Finding the biaxial strain in the (010) plane that gives CuAg11Sn4 (Fmm2) a chosen volume per atom

At which biaxial strain in the (010) plane does the volume per atom of CuAg11Sn4 (Fmm2) reach 18.074 Å³, within 0.050 Å³? Calculations with r2SCAN in the unnamed plane-wave code answer this. The possible settings are -3, -1.5, 0, +1.5 and +3 %. Values between them were not calculated.

The search starts at -1.5 %. This gives 18.247 Å³. The result so far was too high. Since stretching a crystal usually gives it more volume, the next run used -3 %. It gave 18.070 Å³.

The result lies within the tolerance. No further runs were needed. Interpolating between the runs, exactly 18.074 Å³ corresponds to about -2.97 %.